This section looks for the biaxial strain in the (10-10) plane that gives Sc (hcp) a density of states near the Fermi level of 1.967 states/eV per atom, allowing a tolerance of 0.006 states/eV per atom. The calculations were carried out with r2SCAN in VASP 6.6.1. Only a fixed set of settings was available for the calculations, namely 0, +0.75, +1.5 and +2.25 %, so the answer has to be one of these.

At 0 %, the first calculation gives 1.931 states/eV per atom. The first run used the setting at one end of the available range, and the value it gave was too low. This meant that only the settings on one side of it were left to try, so the next run used +1.5 %, which gave 2.003 states/eV per atom. A linear estimate from the last two runs puts the target at roughly +0.75 %, so the next run was at +0.75 %, the closest setting available. It gives 1.966 states/eV per atom. The result is within the tolerance of the target, so the search finished after three runs.